# Target ionisation energy: a search through sheets that contain selenium

This search covers 8 sheets that contain selenium. It looks for an ionisation energy of 5.576 eV, within 0.010 eV. Each run is a PBEsol+D3(BJ) calculation in GPAW for a single candidate. The calculations used structures relaxed earlier with PBEsol.

The band gap of each candidate is known from earlier calculations. The values are listed below.

\begin{tabular}{lr}
\hline
candidate & band gap (eV) \\
\hline
Sb2Se3 & 0.855 \\
Sb4Se5S & 0.971 \\
BiSb3Se6 & 0.568 \\
Na2SnH6Se6 & 1.946 \\
BiSb3TeSe5 & 0.583 \\
Ga2TeSe & 1.624 \\
GaSe & 2.134 \\
Al2TeSe & 1.796 \\
\hline
\end{tabular}

For sheets that contain selenium, earlier results link the band gap to the ionisation energy. A larger band gap mostly means a higher ionisation energy. Candidates are chosen accordingly.

The search starts with GaSe. The calculated ionisation energy is 5.635 eV. Since the value is too high, Al2TeSe follows. Its band gap of 1.796 eV is smaller. The calculation gives 5.572 eV. This is the crystal looked for. The search concludes.